We looked for the biaxial strain in the (001) plane at which ZrHf2RuN4 (Pmmm) has a strain normal to the plane of 0.70 %, to within 0.10 %, using PBE in VASP 6.6.1. Runs were only possible at -1.6, -0.8, +0.8 and +1.6 %.

A first run was made at +1.6 % and gave -1.18 %.
Because a crystal that is stretched in a plane usually gets thinner across it and the last result was too low, the next setting followed directly: -0.8 %. Its run gave 0.64 %.
It lay within the tolerance, and the search stopped there.